We look among 10 crystals of space group I-4m2 for one with a maximum zone-centre phonon frequency without LO shift of 279 cm⁻¹, within 20 cm⁻¹. The maximum zone-centre phonon frequency without LO shift is calculated for one candidate at a time, with r2SCAN in the unnamed plane-wave code.

Earlier calculations give the bulk modulus of each candidate:

```
candidate  bulk modulus (GPa)
CaCoNiGe2               95.90
ZrHf2TaN4              292.80
WMoC                   314.28
TiTaNb2C4              308.79
Li2ScInO4              113.92
Ti2Mo2CN               195.42
SrNiWAs2                80.34
SrTaNiAs2               78.95
PdSiGe                 109.47
Cu2AgPt                165.85
```

For crystals of space group I-4m2, bulk modulus and maximum zone-centre phonon frequency without LO shift mostly rise together in earlier results. A higher bulk modulus therefore suggests a higher maximum zone-centre phonon frequency without LO shift. For SrTaNiAs2, the first candidate, the maximum zone-centre phonon frequency without LO shift is 250 cm⁻¹. Below the target, the search moves to a higher bulk modulus and takes CaCoNiGe2 (95.90 GPa). This gives 272 cm⁻¹. CaCoNiGe2 yields 272 cm⁻¹, which meets the target. The search ends here.